Our goal is a band gap of 5.67 eV for NaLiNb2O6 (R3), within 0.01 eV, and the setting we can change is the biaxial strain in the (0001) plane. We find it by running GLLB-SC calculations in GPAW. The atomic positions and cell shapes come from an earlier relaxation with PBEsol. The settings available to us are limited to -3.6, -2.4, -1.2 and 0 %, so the search has to stay within these values.

Our first calculation is at 0 %, and the result is 5.55 eV. A value that is too low at an extreme setting narrows the search a good deal: only the settings on one side are left. Following this, we move on to -2.4 %. The calculation gives 5.64 eV. If we draw a straight line through the last two results, it meets the target at roughly -3.2 %. We take the closest available setting, -3.6 %, and get 5.67 eV. We have reached 5.67 eV within the tolerance, and the search ends here.